### Tuning the band gap of GaBN2 (P3m1) by biaxial strain in the (0001) plane

This entry seeks the biaxial strain in the (0001) plane at which GaBN2 (P3m1) has a band gap of 3.647 eV. A deviation of 0.020 eV is accepted. The runs use MVS in VASP. Relaxation of the structures was done separately, with PBEsol. Only the settings -2, -1, 0, +1 and +2 % are available for runs.

Starting at 0 % gives a value of 3.878 eV.

The value is too high. One run gives no direction. The second run, at +2 %, yields 3.968 eV.

The value moved away from the target. A run at -1 %, on the other side, is made next. Its result is 3.784 eV.

More of the same change is needed. At -2 % the value is 3.638 eV.

This is close enough to the target. No further runs are needed.

By interpolation, the value of 3.647 eV lies at about -1.94 %.